We want the pressure at which the band gap of Mg2SiSnN4 (C2) reaches 2.85 eV, within 0.02 eV. r2SCAN calculations in VASP answer this. We can run the calculation only at 0, 4, 8, 12 and 16 GPa.

We start at 0 GPa. The result is 2.72 eV. With the first run placed at the extreme end of the range and its result too low, the search could only move in one direction. 4 GPa was therefore tried next, giving 2.85 eV. The result is within the tolerance, so no further run is needed.